The task: find the biaxial strain in the (001) plane at which ZnO2 (Pa-3) has a maximum zone-centre phonon frequency without LO shift of 871.06 cm⁻¹, within 0.80 cm⁻¹. We use r2SCAN in the unnamed code for each run. The calculations can be done at 0, +1, +2 and +3 %. No other settings are available.

We start at 0 %. The result is 882.48 cm⁻¹. The first run sat at one end of the settings, and the value was too high. There is nowhere to go but the other way. So the next run uses +1 %, which gives 876.66 cm⁻¹. From the last two runs, a linear estimate puts the target at about +2.0 %. We take +2 %, the closest available. It gives 871.28 cm⁻¹. That falls within the tolerance. We are done after three runs.